A screen of crystals that contain bromine by band gap

Which of 14 crystals that contain bromine reaches a band gap of 2.24 eV, to within 0.20 eV? Candidates are calculated in turn with PBE in FLEUR. Geometries come from a separate, earlier relaxation with r2SCAN.

The table gives the known mean atomic mass of every candidate.

| candidate | mean atomic mass (u) |
|---|---|
| CsPbIBr2 (P4/mmm) | 125 |
| Cs2YAgBr6 (Fm-3m) | 94 |
| RbBr (CsCl type) | 83 |
| KAgBr2 (P-3m1) | 77 |
| SrHBr (P4/nmm) | 56 |
| Cs3Mg3Br5Cl4 (P-1) | 68 |
| CaBr2 (rutile) | 67 |
| CsTlBr3 (Fm-3m) | 115 |
| CsHgIBr2 (P4/mmm) | 124 |
| K3BrO (Pm-3m) | 43 |
| CsGeI2Br (P4/mmm) | 108 |
| CsMgBr3 (R-3m) | 79 |
| AgBr (rock salt) | 94 |
| K2PbPBr (Cmmm) | 79 |

For crystals that contain bromine, earlier results link a higher mean atomic mass with a smaller band gap in most cases, which indicates where to look next. First, SrHBr is calculated, giving a band gap of 3.76 eV. This is too high, so a crystal with a higher mean atomic mass is next: K2PbPBr, with 79 u. It gives 0.00 eV. From a linear estimate, the target should correspond to a mean atomic mass of about 65 u. Next is CaBr2, whose mean atomic mass of 67 u is nearest to that, giving 4.44 eV. Joining the last two points by a straight line gives about 73 u as the mean atomic mass for the target. Among those left, KAgBr2 at 77 u is nearest, with a result of 2.26 eV. This is the crystal sought, and the search ends.